Goal: find which of 11 crystals of space group Immm has a Grüneisen parameter of 2.186, within 0.040. Candidates are calculated one at a time with PBEsol in VASP 6.6.1. Earlier calculations have already provided the formation energy of every candidate:

```
candidate	formation energy (eV/atom)
HfGe3O8	-2.18
Ba5Se4S	-2.08
Sr2CuO3	-2.19
NbPt2	-0.74
WGe3O8	-1.76
Hf3SiO8	-3.33
Cu2Pt	-0.12
TiTa2C3	-0.81
Li9Bi2Sb	-0.60
WSn3O8	-1.77
Ca5Se4S	-2.07
```

For crystals of space group Immm, earlier results link a higher formation energy mostly to a larger Grüneisen parameter. The next candidate is chosen accordingly.

The first candidate is Ba5Se4S, with a Grüneisen parameter of 1.419.

Since the value is too low, we pick Cu2Pt, whose formation energy is higher at −0.12 eV/atom. The result is 2.182.

That matches the target of 2.186, so this crystal is the one sought. The search ends after two runs.